This search covers 13 crystals of space group P-1. The goal is a volume per atom of 13.7 Å³, within 0.4 Å³. Candidates are calculated one at a time with r2SCAN+D3(BJ)-ATM in the unnamed plane-wave code. The mean atomic mass is already known for each candidate. The table lists it.

\begin{tabular}{lr}
\hline
candidate & mean atomic mass (u) \\
\hline
HC4BrN & 20.4 \\
Te2H16C11 & 13.9 \\
SbI3Cl8 & 65.5 \\
H5C9SClO & 11.6 \\
As2H2C9S2Cl2 & 23.2 \\
H16C11S2 & 7.3 \\
HC4IN & 27.1 \\
NbAlO4 & 30.6 \\
HC4NCl & 14.1 \\
TeH2C6S2I2 & 40.0 \\
C4S3N5 & 17.9 \\
H5SeC9ClO & 14.3 \\
H10C15O2 & 8.2 \\
\hline
\end{tabular}

Earlier data on crystals of space group P-1 help here. In these, the volume per atom is mostly larger where the mean atomic mass is higher. This tells us which candidate to try.

1. The first calculation is for HC4NCl. It gives 12.7 Å³.
2. The last result is too low. We therefore try C4S3N5, whose mean atomic mass of 17.9 u is higher. This gives 13.7 Å³.

This crystal meets the tolerance. The search ends after two runs.